The aim is to find which of 10 sheets that contain selenium has a minimum direct gap of 0.8 eV, within 0.1 eV. The minimum direct gap is calculated for one candidate at a time with rev-vdW-DF2 in CP2K.

For each candidate, the mean nearest-neighbour distance was already available from earlier calculations:

\begin{tabular}{lrr}
\hline
candidate & form & mean nearest-neighbour distance (Å) \\
\hline
GeSn2Se6 & single layer & 2.6559 \\
WMoSe2S2 & 2 layers & 2.4596 \\
WSe2 & 4 layers & 2.5525 \\
WMoSeS3 & single layer & 2.4327 \\
W2MoSe2S4 & single layer & 2.4406 \\
Ge2TeSe & single layer & 2.6766 \\
Bi2TeSe2 & single layer & 2.9884 \\
Pb2TeSe & single layer & 2.9404 \\
Sn2TeSe & single layer & 2.8866 \\
PtSnSe3S & 2 layers & 2.5277 \\
\hline
\end{tabular}

The choice was guided by earlier results for sheets that contain selenium, among which those with a larger mean nearest-neighbour distance mostly have a smaller minimum direct gap. We start with WMoSe2S2, which gives a minimum direct gap of 1.2 eV. Too high, so a crystal with a larger mean nearest-neighbour distance is tried: Ge2TeSe, at 2.6766 Å, which gives 0.8 eV. This crystal meets the target within the tolerance, which ended the search after two runs.